**Selecting from crystals that contain tellurium by longitudinal speed of sound**

The task is to find which of 12 crystals that contain tellurium has a longitudinal speed of sound of 2.67 km/s, within 0.05 km/s. The longitudinal speed of sound is calculated for one candidate at a time, with PET-OMat-S in UPET. The volume per atom of each candidate is known from earlier calculations. The table lists these values.

```
candidate    structure  volume per atom (Å³)
Mg3HgTe2Se2       Pmmm                  25.0
ZnCuTeS            R3m                  22.5
Be6Te5Se            Cm                  21.8
Cd5Te2S3           R3m                  30.0
Pb4TeSeS2         P2/m                  29.8
Co2NiTe4        spinel                  21.2
Ga2SnTe          I-42d                  31.4
CdHgTeSe          Pmm2                  33.5
V3CrTe6            R-3                  24.9
LuTlTe2           R-3m                  34.3
Mn3CdTe4         P-43m                  33.2
Mg3ZnCd2Te6       P31m                  34.2
```

The choice of candidates is guided by earlier results. For crystals that contain tellurium, those with a larger volume per atom mostly have a lower longitudinal speed of sound. Mn3CdTe4 is calculated first. It gives 3.29 km/s. This is above the target. The next crystal is LuTlTe2, whose volume per atom of 34.3 Å³ is larger. It gives 2.69 km/s. This is within the tolerance. This crystal is the one sought.